Identifying a crystal with a prescribed width of the top valence band among crystals with the wurtzite structure

The question considered here is which of 12 crystals with the wurtzite structure reaches a width of the top valence band of 3.6 eV to within 0.1 eV. Calculations in the unnamed plane-wave code with r2SCAN address it, candidate by candidate. For each candidate, the shortest interatomic distance has been determined in previous calculations, as summarised in the table below.

| candidate | shortest distance (Å) |
|---|---|
| ZnO | 1.97 |
| SiC | 1.88 |
| BP | 1.96 |
| MgSe | 2.57 |
| SiGe | 2.40 |
| GaN | 1.95 |
| CdSe | 2.65 |
| AlN | 1.89 |
| CdS | 2.54 |
| InP | 2.56 |
| BeO | 1.64 |
| ZnS | 2.33 |

In selecting candidates, use is made of the observation, based on earlier results for crystals with the wurtzite structure, that a larger shortest interatomic distance is mostly associated with a smaller width of the top valence band. As the first candidate, BP is calculated, yielding a width of the top valence band of 5.1 eV. This value is too high, so a crystal with a larger shortest interatomic distance is considered next: SiGe, whose shortest interatomic distance is 2.40 Å. It gives 3.6 eV. With this result, the crystal sought has been found, the target of 3.6 eV having been met after two runs.